The target is an electron affinity of 3.28 eV for Al4N3F3 (C2), to within 0.04 eV. The setting varied is thickness of a film with (100) faces, and each run uses PBEsol in CP2K. Of all possible settings, only 4.1, 8.1, 12.2 and 16.2 Å are covered by calculations.

The first run, at 12.2 Å, gives 3.19 eV. Too low, and with only one point the trend is unknown. A run at 4.1 Å gives 3.97 eV.

The runs at 4.1 Å and 12.2 Å enclose the target. The next one, at 8.1 Å, returns 3.29 eV. Here the result is close enough to 3.28 eV to fall within the tolerance, which ends the search.